Search of crystals of space group R-3m for a given minimum direct gap

The 12 crystals of space group R-3m are searched for a minimum direct gap of 2.818 eV, within 0.070 eV, by calculating one candidate at a time with PBE in FLEUR. Structures had been relaxed with PBEsol before these calculations.

Each candidate's mean atomic mass is known beforehand and listed below.

| candidate | mean atomic mass (u) |
|---|---|
| KBiS2 | 78.0 |
| Sc2AlInN4 | 36.0 |
| LiHF2 | 11.5 |
| NaBiS2 | 74.0 |
| LiBiS2 | 70.0 |
| Ba2PCl | 85.3 |
| Si5GeN8 | 23.2 |
| Si3Ge3N8 | 29.6 |
| MgZnSe2 | 61.9 |
| InAgO2 | 63.7 |
| KCu3O2 | 43.6 |
| KYS2 | 48.0 |

In earlier results for crystals of space group R-3m, the minimum direct gap is mostly smaller where the mean atomic mass is higher. Candidates are chosen accordingly.

The search starts with Sc2AlInN4, whose minimum direct gap comes out as 2.123 eV.

Too low. Next is Si3Ge3N8, whose mean atomic mass is lower at 29.6 u, giving 2.818 eV.

The value falls inside the tolerance, so the search stops with this crystal.